Which of the crystals with the rock-salt structure comes closest to a target lattice parameter a?

Problem: among 13 crystals with the rock-salt structure, find one with a lattice parameter a within 0.09 Å of 5.56 Å. Method: SCAN, in VASP 6.6.1, calculating one candidate after another.

The following table gives the known mean atomic mass of each candidate.

| candidate | mean atomic mass (u) |
|---|---|
| LaSb | 130.3 |
| SrTe | 107.6 |
| KCl | 37.3 |
| AgCl | 71.7 |
| KI | 83.0 |
| NaCl | 29.2 |
| ZrN | 52.6 |
| NaF | 21.0 |
| TiN | 30.9 |
| LiCl | 21.2 |
| LaP | 84.9 |
| ZrSi | 59.7 |
| RbCl | 60.5 |

Earlier calculations on crystals with the rock-salt structure show that the lattice parameter a mostly increases with the mean atomic mass. This rule, which we apply only to crystals with the rock-salt structure, guides the choice.

Starting with KCl, we find a lattice parameter a of 6.26 Å.

Too high. We therefore choose LiCl, whose mean atomic mass is lower (21.2 u), and find 5.07 Å.

A straight line through the last two results puts the target at a mean atomic mass of about 27.8 u. Of the remaining crystals, NaCl comes nearest (29.2 u), and it gives 5.55 Å.

That matches the target of 5.56 Å, and the search is complete.